NbW3S8 (Cm): the strain along [010] under uniaxial stress required for a given density

It was to be found at which strain along [010] under uniaxial stress the density of NbW3S8 (Cm) comes to 7.05 g/cm³, within 0.01 g/cm³. For this, calculations were run with rev-vdW-DF2 in VASP 6.6.1. Only -3, -2, -1 and 0 % are available as settings for these runs.

The first run, at 0 %, gave 6.91 g/cm³. It is known that stretching a crystal usually lowers its density. With the current value too low, the search was therefore moved to -1 %, where 6.95 g/cm³ was found. The last two runs, joined by a straight line, reach the target at about -3.5 %. The run at -3 %, the nearest available setting, gave 7.04 g/cm³. The target of 7.05 g/cm³ is met within the tolerance, so no further runs were needed.